**Looking through crystals of space group R-3 for a suitable bulk modulus**

Using VASP 6.6.1 with PBE, the bulk modulus is calculated for one candidate at a time, to find which of 10 crystals of space group R-3 has a value of 137 GPa, within 7 GPa. The mean nearest-neighbour distance of each candidate is already known from earlier calculations and is listed in the table below.

| candidate | mean nearest-neighbour distance (Å) |
|---|---|
| TaAg2SbO6 | 2.0890 |
| CaSnBi2O6 | 2.1816 |
| CdSnO3 | 2.1185 |
| ZnSnCl6 | 2.4940 |
| Si | 2.3663 |
| WSO6 | 1.6874 |
| ScAlO3 | 1.9282 |
| ScAlGa2O6 | 1.9440 |
| ZnPbCl6 | 2.5012 |
| La2SnPbO6 | 2.2069 |

For crystals of space group R-3, previous calculations suggest that a larger mean nearest-neighbour distance usually goes together with a smaller value of the bulk modulus. The search made use of this trend. The first calculation is for CaSnBi2O6 and gives 70 GPa. The result lies below the target, so ScAlO3 is tried next, as its mean nearest-neighbour distance is smaller (1.9282 Å). It gives 197 GPa. A straight line through the two latest results points to a mean nearest-neighbour distance near 2.0479 Å. The remaining candidate closest to this is TaAg2SbO6 (2.0890 Å). The calculation yields 173 GPa. Since the result is above the target, a crystal with a larger mean nearest-neighbour distance is chosen next. This is CdSnO3, whose mean nearest-neighbour distance is 2.1185 Å, and it gives 128 GPa. At this point the search has to end. The results so far, read together with the rule we followed, point to a mean nearest-neighbour distance somewhere between 2.0890 Å and 2.1185 Å, but there is no candidate left to try in that interval. Of the four runs, the one for CdSnO3 came nearest, giving 128 GPa.